Goal: a band gap of 1.948 eV (tolerance 0.005 eV) for MgZn2CdS4 (I-42m), by adjusting the biaxial strain in the (001) plane. Method: PBEsol in VASP. Only the settings 0, +0.75, +1.5 and +2.25 % are open to me for calculations.

The first run, at 0 %, gave 2.003 eV. Because the first result was too high at the extreme setting, only one side of the range is left to search. I took +0.75 % next and obtained 1.998 eV. The value moved the right way, but not enough. The next run, at +2.25 %, gave 1.900 eV. From a straight line through the last two runs I expected the target near +1.52 %. The run at +1.5 %, the nearest setting, gave 1.948 eV. The result lies within the tolerance of the target, so no further runs are needed.

I summarize the runs in the table that follows, keeping the order in which they were run.

\begin{tabular}{lr}
\hline
strain (\%) & band gap (eV) \\
\hline
0 & 2.003 \\
0.75 & 1.998 \\
2.25 & 1.900 \\
1.5 & 1.948 \\
\hline
\end{tabular}